The aim was to find, among 9 crystals of space group I4/mmm that contain germanium, a crystal with an elastic constant C33 of 374.1 GPa within 8.0 GPa. Calculations used PBEsol in the unnamed code, one candidate after another.

Earlier calculations give the volume per atom of every candidate. These values are listed below.

| candidate | volume per atom (Å³) |
|---|---|
| ThPd2Ge2 | 18.47 |
| W3Ge4 | 14.96 |
| Sc2FeGe2Sn4 | 20.78 |
| ThGeTe | 26.25 |
| ThOs2Ge2 | 18.03 |
| Sc2Al4FeGe2 | 16.69 |
| TaNbGe | 16.97 |
| ThRu2Ge2 | 17.85 |
| HfTaGe | 17.89 |

For crystals of space group I4/mmm that contain germanium, earlier results show that the elastic constant C33 is mostly lower where the volume per atom is larger. The search made use of this. The first calculation, for Sc2FeGe2Sn4, gives 166.2 GPa. The result falls short of the target. W3Ge4, with its smaller volume per atom of 14.96 Å³, gives 369.6 GPa. This crystal meets the target of 374.1 GPa, and the search ends.